Finding a crystal with the wanted minimum direct gap among crystals of two elements

Using MS2 in VASP 6.6.1, we go through 12 crystals of two elements one at a time, looking for a minimum direct gap of 2.305 eV within 0.200 eV. The geometries come from an earlier relaxation with r2SCAN. For each candidate we already know the mean atomic mass, shown in the table below.

```
candidate	structure	mean atomic mass (u)
ZrO2	Pnma	41
TiO2	rutile	27
ZnSe	wurtzite	72
Sr2Sn	Pnma	98
TiO2	Pnma	27
CoAs3	Im-3	71
Si7Sn	R3m	39
In4Br7	R-3m	93
Y2O3	P-3m1	45
SiO2	P4_12_12	20
SiO2	P3_221	20
Y2O3	R-3c	45
```

Earlier results for crystals of two elements show that those with a higher mean atomic mass mostly have a smaller minimum direct gap. We use this to guide the choice.

Our first calculation, for Si7Sn, gives 0.914 eV. That is too low, so next we take a crystal with a lower mean atomic mass: SiO2 (P4_12_12), whose mean atomic mass is 20 u. It gives 6.088 eV. Above the target, so we choose TiO2 (rutile), whose mean atomic mass of 27 u is higher, and obtain 2.227 eV. That matches 2.305 eV within the tolerance, so this crystal is our answer.